At which strain along [010] under uniaxial stress does the density of Ta3NbC4 (Cmmm) come to 12.81 g/cm³, within 0.01 g/cm³? Calculations with PBE, performed in VASP, are used to answer this. Calculations are available only at the following settings: -3, -2, -1 and 0 %.

The first run, at 0 %, gives 12.63 g/cm³.

With the result too low, the next setting is chosen on the side indicated by physics: stretching a crystal usually lowers its density. The run at −2 % returns 12.81 g/cm³. This meets the tolerance, and the search is complete after two runs.